### Search over biaxial strain in the (100) plane for a target band gap in RuO4 (C2/c)

Calculations with G0W0@r2SCAN in VASP 6.6.1 were used to establish at which biaxial strain in the (100) plane the band gap of RuO4 (C2/c) comes to 4.82 eV, with a tolerance of 0.01 eV. The crystal structures used here had previously been relaxed with r2SCAN+D3(BJ). No settings other than -3, -2, -1 and 0 % are accessible in the calculations.

The search was started at -3 %, where a value of 4.62 eV was obtained. A value that was too low was obtained with the first run, which used an extreme setting. Settings on one side only are left to be tried. -1 % was run next and yielded 4.76 eV. A straight line through the last two runs reaches the target at about -0.1 %. The nearest available setting, 0 %, gave 4.82 eV. The required value of 4.82 eV is reproduced within the tolerance. No further settings were tried.

A complete list of the runs, in the order in which they were performed, is given in the table below.

```
strain (%)  band gap (eV)
-3                   4.62
-1                   4.76
0                    4.82
```